Calculations with PBEsol in VASP 6.6.1 were used to determine the biaxial strain in the (110) plane at which the maximum zone-centre phonon frequency without LO shift of Ba2ZrHfO6 (P4/mmm) reaches 811.87 cm⁻¹, within 6.00 cm⁻¹. No settings other than -2.4, -1.6, -0.8 and 0 % were considered in the calculations.

A first run is made at -1.6 %. It gives 792.20 cm⁻¹.

The result lies below the target. To find the direction, a second run is performed at -2.4 %, which yields 822.70 cm⁻¹.

Between the neighbouring settings -2.4 % and -1.6 % the result passes through the target 811.87 cm⁻¹, but neither setting gives a value within the tolerance. A straight line through the two results meets the target at about -2.12 %. The closer setting is -2.4 %, with 822.70 cm⁻¹.